Target transverse speed of sound 4.59 km/s, tolerance 0.03 km/s, among 8 crystals that contain phosphorus. Calculations one candidate at a time, MACE-MPA-0 in MACE.

Earlier calculations give the following mean nearest-neighbour distance for the candidates.

| candidate | mean nearest-neighbour distance (Å) |
|---|---|
| TaCrWAsP2 (Cm) | 2.446 |
| Mn3Fe3SbP2 (P-6) | 2.340 |
| Al2Ga6As7P (Cm) | 2.454 |
| GaIn2AsP2 (I-4m2) | 2.522 |
| GaB2PN2 (I-4m2) | 1.765 |
| AlGa3In2As5P (Cm) | 2.493 |
| Ga2In2Sb3P (Amm2) | 2.611 |
| Ga4AsP3 (P-43m) | 2.402 |

Earlier results for crystals that contain phosphorus show that a larger mean nearest-neighbour distance mostly goes with a lower transverse speed of sound. This guides the choice of the next candidate.

Run 1: TaCrWAsP2. Result 3.17 km/s. Being below the target, this result points to a crystal with a smaller mean nearest-neighbour distance. GaB2PN2, whose mean nearest-neighbour distance is 1.765 Å, gives 4.57 km/s. This crystal is the one sought. Search complete.